# Search for the biaxial strain in the (110) plane at which TeSe2 (P4_32_12) reaches a target minimum direct gap

Which biaxial strain in the (110) plane gives TeSe2 (P4_32_12) a minimum direct gap of 0.850 eV, within 0.007 eV? This is determined with AM05 in VASP. The crystal structures had been relaxed with PBE before these calculations. Runs are possible only at the following settings: -1, 0, +1 and +2 %.

At 0 % the result is 0.907 eV.
Too high. With one run the direction is unknown, so a second run is made at +2 %: 0.979 eV.
The last two runs, joined by a straight line, put the target at about -1.6 %. The run at -1 %, nearest available, gives 0.848 eV.
That is close enough to the target, so the search stops here.